# Finding the biaxial strain in the (010) plane that gives Na2H3CO4F (P2_1/m) the wanted minimum direct gap

We look for the biaxial strain in the (010) plane that gives Na2H3CO4F (P2_1/m) a minimum direct gap of 5.35 eV, within 0.01 eV, using PBE+D3(BJ) calculations in CP2K. Structures were not relaxed with the method used here but earlier, with r2SCAN. The settings that can be run are -2, -1, 0, +1 and +2 %, and nothing in between.

A first calculation at −2 % yields 5.46 eV.

Since the starting setting was an extreme one and its result came out too high, the search can only move in one direction. Trying 0 % gives 5.35 eV.

That is close enough to 5.35 eV to lie within the tolerance, so the search stops after two runs.